At which pressure does the volume per atom of ZrHfO4 (P4/mmm) reach 10.771 Å³, within 0.020 Å³? We answer this with calculations using PET-MAD-S 1.6 in UPET 0.3.1. One practical point before we go on: calculations can be done only at 0, 2, 4 and 8 GPa.

For a start, we try 0 GPa, which gives 10.845 Å³. Our result is too high, so we need to move the setting. We know that pressure lowers the volume per atom. That points us to 2 GPa, which gives 10.763 Å³.

That is close enough to the target of 10.771 Å³, so the search stops here after two runs. Between the runs, the value should pass 10.771 Å³ at about 1.80 GPa, if we interpolate.